Screening of crystals of space group P6_3mc by density

The task is to identify which of 11 crystals of space group P6_3mc reaches a density of 2.19 g/cm³ within 0.10 g/cm³. Calculations with r2SCAN in VASP treat one candidate at a time.

The mean atomic mass of each candidate is already known and is listed below.

| candidate | mean atomic mass (u) |
|---|---|
| MgO | 20 |
| C | 12 |
| SiC | 20 |
| ZnO | 41 |
| CdSe | 96 |
| ZnS | 49 |
| H4NF | 6 |
| GaN | 42 |
| AlN | 20 |
| MgTe | 76 |
| MgS | 28 |

Among crystals of space group P6_3mc, a higher mean atomic mass mostly goes with a higher density, according to earlier results. The search makes use of this.

The calculation for GaN, taken first, yields 6.08 g/cm³. This result is too high, so the next candidate has a lower mean atomic mass: H4NF, with 6 u. It gives 1.02 g/cm³. From a linear estimate, the target corresponds to a mean atomic mass of about 14 u. The search continues with C, whose mean atomic mass of 12 u is nearest, and obtains 2.20 g/cm³. This is the crystal that was looked for, and the search ends.